Finding the pressure that gives Si3Ge3Sn2 (P3m1) a target lattice parameter a

The task is to find the pressure at which Si3Ge3Sn2 (P3m1) has a lattice parameter a of 3.98 Å, to within 0.01 Å. The calculations use PBEsol in GPAW. Only 0, 2, 4 and 8 GPa can be chosen as settings for a run.

At 4 GPa, the starting point, the result is 4.01 Å. So far the result is too high. We know that pressure usually shortens the lattice parameters, and this tells us which side to move to. The next setting is 8 GPa, and it gives 3.94 Å. The target of 3.98 Å falls between the results for 4 GPa and 8 GPa, but both miss it by more than the tolerance. Of the two, 4 GPa is closer, giving 4.01 Å. Interpolating linearly between them, we would reach 3.98 Å at about 5.7 GPa.